We want the mean nearest-neighbour distance of LiMnF3 (R-3) to be 1.9829 Å, within 0.0006 Å. The question is which biaxial strain in the (11-20) plane gives this. Calculations with PBEsol in Quantum ESPRESSO 7.5 answer it. Only the following settings can be computed: -1.5, -1, -0.5 and 0 %.

First, a run at 0 %. This gives 1.9946 Å. We have a value that is too high. It is known that stretching a crystal usually moves its atoms apart. This points to −0.5 % as the next setting. That run gives 1.9904 Å. Draw a straight line through the last two results. It meets the target near −1.39 %. We run at −1.5 %, the closest setting. The result is 1.9825 Å. This is within the tolerance, so the search ends.